### Target density for Na2GeO3 (Cmc2_1): a scan over pressure

The target is a density of 3.457 g/cm³ for Na2GeO3 (Cmc2_1), with a tolerance of 0.070 g/cm³. The setting varied is the pressure. Each run uses PET-MAD-S 1.6+D3(BJ) in UPET. Only the settings 0, 5, 10 and 20 GPa were available for the runs.

We begin at 5 GPa. The result is 3.671 g/cm³. The value obtained so far is too high. Since pressure raises the density, the search moves to 0 GPa. This run gives 3.422 g/cm³. The result is within the tolerance. No further runs are needed.